Which of these 8 crystals that contain zirconium reaches a density of states at the Fermi level of 1.39 states/eV per atom within 0.03 states/eV per atom? Running them in turn with LDA in GPAW.

Each candidate's mean atomic mass is already available. Here it is.

```
candidate,mean atomic mass (u)
Sr2ZrNbS2O4 (I4/m),49
ZrCl (zinc blende),63
ZrN (NiAs type),53
ZrN (rock salt),53
ZrCl (wurtzite),63
ZrN (zinc blende),53
ZrNbN2 (P4/mmm),53
ZrCl (R-3m),63
```

Earlier results on crystals that contain zirconium: mean atomic mass and density of states at the Fermi level mostly rise together. A higher mean atomic mass usually means a higher density of states at the Fermi level. This guides which candidate to try.

1. Started with Sr2ZrNbS2O4. Got 0.20 states/eV per atom.
2. This is below the target, so a crystal with a higher mean atomic mass is next: ZrCl (zinc blende), with 63 u. It gives 1.41 states/eV per atom.

That matches the target of 1.39 states/eV per atom. This is the crystal we looked for.